The search looks among 11 crystals that contain hafnium for one with a formation energy of -3.57 eV/atom ± 0.10 eV/atom. Candidates are calculated one by one with PBE in CP2K. The candidates and their mean nearest-neighbour distances, as obtained in earlier calculations, are as follows.

\begin{tabular}{lrr}
\hline
candidate & structure & mean nearest-neighbour distance (Å) \\
\hline
BaSrHfRuO6 & F-43m & 2.20 \\
ZrHfO4 & Pc & 2.07 \\
Sr3Zr2HfO9 & Cmmm & 2.24 \\
CaHf2PbO6 & P4/mmm & 2.22 \\
HfPtSi2 & Pmma & 2.57 \\
Zr2HfTaN4 & P3m1 & 2.25 \\
HfTi2GeO8 & P2 & 1.95 \\
Hf5P3CN & Cm & 2.32 \\
Hf5Ti5Nb2 & Pm & 2.87 \\
KLaHf2O6 & Amm2 & 2.19 \\
ZrHfNb3CN4 & Imm2 & 2.23 \\
\hline
\end{tabular}

Earlier results show a trend for crystals that contain hafnium. Those whose mean nearest-neighbour distance is larger mostly have a higher formation energy, and this guides the selection.

1. First, CaHf2PbO6 is calculated. Its formation energy is -2.95 eV/atom.
2. That is too high, so a crystal with a smaller mean nearest-neighbour distance comes next: ZrHfO4, with a mean nearest-neighbour distance of 2.07 Å. It gives -3.53 eV/atom.

With this result the crystal in question is found, after two runs.